## A screen of crystals of the Cu3Au type by density

Which of 14 crystals of the Cu3Au type has a density of 10.71 g/cm³, within 0.50 g/cm³? The density is calculated for one candidate at a time, with PBEsol+D3(BJ) in GPAW. The table below lists the mean atomic mass of each candidate, which is already known.

\begin{tabular}{lr}
\hline
candidate & mean atomic mass (u) \\
\hline
Cu3Pt & 96.4 \\
Ti3Sn & 65.6 \\
AlCu3 & 54.4 \\
Ni3Ge & 62.2 \\
MnPt3 & 160.0 \\
InAg3 & 109.6 \\
Au3Pd & 174.3 \\
Pt3Sn & 176.0 \\
AlCo3 & 50.9 \\
PtMo3 & 120.7 \\
ScGa3 & 63.5 \\
CuAu3 & 163.6 \\
NiPt3 & 161.0 \\
CoPd3 & 94.5 \\
\hline
\end{tabular}

Earlier results for crystals of the Cu3Au type show that those with a higher mean atomic mass mostly have a higher density. This guides the choice of candidates. Calculating AlCo3 first gives a density of 7.90 g/cm³. Since the value is too low, we turn to Ti3Sn, with a higher mean atomic mass of 65.6 u. The result is 6.57 g/cm³. The result for Ti3Sn moved away from the target, against the rule of thumb, so the mean atomic mass does not account for everything. The search goes on. Since the value is too low, we turn to InAg3, with a higher mean atomic mass of 109.6 u. The result is 10.76 g/cm³. This crystal is the one that was looked for, and the search ends here.